Among 10 films that contain barium, a crystal is sought whose ionisation energy equals 4.35 eV to within 0.10 eV. Candidates are calculated one after the other with HSE06 in VASP 6.6.1. The calculations were performed on structures relaxed beforehand with PBEsol.

Earlier calculations provide the band gap for each candidate, as given in the following table.

```
candidate         crystal structure                    film  band gap (eV)
BaIF(100)                    P4/nmm                   6.9 Å          4.071
BaTiSe3(11-20)                 P3m1                   9.0 Å          1.506
Ba2PtH6(110)                   Cmce                  10.9 Å          2.931
Ba9GaIn2N9(0001)                  –  8 Å, In at the surface          1.423
Ba2Sn(010)                     Pnma                  11.1 Å          0.480
Ba3GaN3(0001)                     –  8 Å, Ga at the surface          1.379
Ba2PbSe3(001)                     –  9 Å, Ba at the surface          1.840
BaHfN2(11-20)                   R3m                   7.3 Å          1.349
Ba5P4(001)                     Pnma                   8.4 Å          1.241
BaBiBrO2(100)                  I4mm                   4.1 Å          3.770
```

In earlier results for films that contain barium, the band gap and the ionisation energy mostly rise together: a larger band gap goes with a higher ionisation energy. This is used to select candidates.

Starting with BaIF(100), the calculation gives an ionisation energy of 5.47 eV. This is too high, so a crystal with a smaller band gap is taken next: Ba2PtH6(110), whose band gap is 2.931 eV. It gives 4.31 eV. This identifies the crystal sought, after two runs.